The question addressed here is which of 15 crystals of space group P4/mmm reaches a density of 5.52 g/cm³, allowing a deviation of 0.08 g/cm³. Candidates were calculated singly with rigid-ion Morse in LAMMPS.

The mean atomic mass is available for all candidates and is tabulated here.

```
candidate,mean atomic mass (u)
Ca2ZrSnO6,38.6
BaCa2Sn3O9,47.8
Ba4CaSn5O15,56.9
SrCa2Zr3O9,39.0
Ba2SrZr3O9,52.0
Ca2ZrTiO6,31.5
SrZnO2,46.2
Mg2TiSnO6,31.1
Ca2TiGeO6,29.7
Sr2ZrSnO6,48.1
BaSr2Zr3O9,48.7
BaCaSn2O6,51.1
ZrTiO4,33.8
Sr2SiGeO6,37.2
BaZrAl2O6,37.9
```

For crystals of space group P4/mmm, earlier results indicate that the density is mostly higher where the mean atomic mass is higher. The choice of candidates follows this tendency. The search begins with Ca2ZrSnO6, which gives 4.75 g/cm³. The value lies below the target. BaCa2Sn3O9, whose mean atomic mass is higher at 47.8 u, is therefore calculated next and gives 5.97 g/cm³. Linear estimate from the last two results: a mean atomic mass of about 44.4 u. The closest remaining candidate is SrZnO2, at 46.2 u. It gives 5.51 g/cm³. The result falls within the tolerance, so this crystal is the one that was looked for, and the search ends after three runs.